For 8 crystals that contain aluminium, the question is which one reaches a band gap of 4.787 eV within 0.050 eV. One candidate after another is calculated with PBEsol, using Quantum ESPRESSO 7.5. Before these calculations, all structures had been relaxed using LDA.

For all candidates, the mean atomic mass is known already, as listed here.

| candidate | structure | mean atomic mass (u) |
|---|---|---|
| AlAgO2 | R-3m | 41.71 |
| Ti3NbAl2C2 | P-6m2 | 39.31 |
| Al3AsP2 | Imm2 | 36.30 |
| HfTi3AlN3 | P-3m1 | 48.89 |
| AlGaIn2SbAs3 | Pmm2 | 84.11 |
| AlGaIn2Sb4 | Pmm2 | 101.67 |
| Al2SbAs | R3m | 62.66 |
| ScAlO3 | R3c | 23.99 |

For crystals that contain aluminium, earlier results indicate that the band gap is mostly smaller where the mean atomic mass is higher. This trend guides the choice.

Calculation begins with Ti3NbAl2C2, which gives 0.000 eV. This is too low, so a crystal with a lower mean atomic mass comes next: ScAlO3, whose mean atomic mass is 23.99 u. It gives 4.789 eV. That crystal meets the target of 4.787 eV, and the search stops here.